At which pressure does CoNi5Ir2Si8 (Pm) reach a lattice parameter c of 11.416 Å, within 0.008 Å? We answer that by running PET-OMAD-S calculations in UPET. Keep in mind that the choices are 0, 1.5, 3 and 6 GPa. We can't do a run at any other setting.

Starting at 0 GPa, we get 11.477 Å. We know that pressure usually shortens the lattice parameters. With the current value too high, the sensible next step is 3 GPa, and that gives 11.395 Å. Somewhere between 0 GPa and 3 GPa is where we want to be. At 1.5 GPa, which lies in that range, we get 11.436 Å. No available setting hits the target. The results for 1.5 GPa and 3 GPa, which are next to each other, lie on either side of 11.416 Å, but both fall outside the tolerance. The closest is 1.5 GPa, with 11.436 Å. Linear interpolation between them gives about 2.2 GPa.